The aim is to find the biaxial strain in the (010) plane at which SiGeSn2O8 (Cmmm) has a minimum direct gap of 1.79 eV, within 0.02 eV. Each run is a WC calculation in GPAW. All calculations start from structures previously relaxed with PBEsol. The choice of setting is restricted to -1.5, -1, -0.5 and 0 %.

Starting at -0.5 % gives 1.53 eV. This is under the target. A second point is needed to see which way to move, so the next run is at 0 %: 1.40 eV. A linear estimate from the last two runs puts the target near -1.50 %. The next run is at -1.5 %, the closest setting available, and gives 1.79 eV. This is within the tolerance, and the search ends after three runs.